The maximum atomic spin moment of NaVO2 (C2/m) depends on the biaxial strain in the (001) plane. The setting at which it reaches 1.44 μB, within 0.01 μB, is located here by calculations with PBEsol in VASP. Calculations can be performed only at the following settings: -1, -0.5, 0, +0.5 and +1 %.

Starting at 0 %, one obtains 1.48 μB. Being too high, this value calls for a second run, since the direction of change cannot be inferred from one result. At +1 % the value is 1.53 μB. A straight line through the last two runs reaches the target at about -0.80 %. The nearest available setting is -1 %, which gives 1.44 μB. This value lies within the tolerance, so no further runs are needed.